The aim is to find the thickness of a film with (110) faces at which the band gap of CuInS2 (I-42d) reaches 0.68 eV, within 0.03 eV. This is determined by calculations with PBE in GPAW 26.7.0. The admissible settings for a run are limited to 3.9, 5.9, 7.9 and 9.9 Å.

A first calculation at 3.9 Å gives a value of 1.33 eV. At the limit of the range the value obtained was higher than required. The search therefore moves inward to 5.9 Å, for which the calculation gives 0.91 eV. The direction was correct, though the step was too small. At 9.9 Å, further along, the result is 0.59 eV. With the target bracketed by the runs at 5.9 Å and 9.9 Å, the next run is placed at 7.9 Å, giving 0.66 eV. As this is within the tolerance of the target value, no further runs were made. The search required four runs.